# Searching crystals that contain lithium for a chosen band gap

The question was which of 13 crystals that contain lithium reaches a band gap of 3.1 eV within 0.3 eV, and we answered it by calculating one candidate at a time with RPBE+D3 in VASP. Earlier calculations provide the volume per atom for the candidates, as summarised in the table.

```
candidate             volume per atom (Å³)
LiAlSi (P4/nmm)                     17.477
LiMgBi (P4/nmm)                     23.036
LiSnP (P4/nmm)                      22.134
LiF (rock salt)                      8.427
KLiH2Se2 (P-4m2)                    22.814
Li2Te (antifluorite)                22.298
Li3Sb (P6_3/mmc)                    19.085
LiI (NiAs type)                     27.126
LiBr (NiAs type)                    20.994
LiCl (rock salt)                    17.137
Li2BrCl (P4/mmm)                    19.056
Li2Se (antifluorite)                17.270
LiCl (NiAs type)                    17.210
```

Among crystals that contain lithium, a larger volume per atom has mostly gone with a smaller band gap in earlier results, and this guides which candidate to try.

We started with LiAlSi, which gives 0.0 eV. This is too low, so we turned to a crystal with a smaller volume per atom: LiF, whose volume per atom is 8.427 Å³, gives 9.0 eV. Too high, so a larger volume per atom was needed next. Li2Se, with a volume per atom of 17.270 Å³, yields 3.1 eV. This is within the tolerance, so the crystal sought has been found after three runs.